The volume per atom of SrMnSn (P4/nmm) depends on the pressure. Which pressure gives 27.784 Å³, within 0.060 Å³? r2SCAN calculations in VASP are used to find out. Runs are available only at 0, 0.5, 1, 1.5 and 2 GPa.

Starting at 1.5 GPa gives 27.185 Å³. Current value: too low. It is known that pressure lowers the volume per atom. That points to 0.5 GPa, which gives 27.759 Å³. This meets the target of 27.784 Å³. No further runs.